# On the biaxial strain in the (001) plane required for a given mean nearest-neighbour distance of Si3GeC4 (Pmm2)

Calculations with rev-vdW-DF2, performed in VASP, are used to determine the biaxial strain in the (001) plane at which Si3GeC4 (Pmm2) attains a mean nearest-neighbour distance of 1.863 Å, to within 0.001 Å. The set of settings at which calculations were possible is limited to -3, -2, -1 and 0 %.

Calculated at 0 %, the value is 1.880 Å. The value obtained so far is too high. Since stretching a crystal usually moves its atoms apart, the next run uses -2 %, which gives 1.863 Å. The target is thus reached within the tolerance, and the search ends here.